The Young's modulus of crystals of three elements: a search for a target value

Our goal is a Young's modulus of 568.7 GPa, within 9.0 GPa, and the candidates are 10 crystals of three elements. Each is calculated separately with LDA using SIESTA.

The table below lists, for each candidate, the mean nearest-neighbour distance obtained in earlier calculations.

```
candidate         structure  mean nearest-neighbour distance (Å)
Hg6TeS5                P31m                               2.5478
TiWSi2                P-6m2                               2.5644
ZrTiS4                P-3m1                               2.4702
WSeS                    R3m                               2.4428
AlInP2                 P3m1                               2.4048
Ga4SbP3                Amm2                               2.3803
ZrWS4                 P-6m2                               2.4678
TaVN2                 P-3m1                               2.0986
PbTiO3     cubic perovskite                               2.1087
ScGe4Sn3              Pm-3m                               2.8255
```

For crystals of three elements, earlier results suggest that the mean nearest-neighbour distance and the Young's modulus tend to move in opposite directions: a larger mean nearest-neighbour distance mostly comes with a lower Young's modulus. This guides the choice of candidates. The first candidate is TiWSi2, and its Young's modulus comes out as 232.2 GPa. Because the last value is too low, the next candidate should have a smaller mean nearest-neighbour distance. PbTiO3, at 2.1087 Å, is chosen and yields 276.1 GPa. That result is too low, so a crystal with a smaller mean nearest-neighbour distance comes next: TaVN2, whose mean nearest-neighbour distance is 2.0986 Å. It gives 572.3 GPa. This crystal is therefore the one the search was looking for.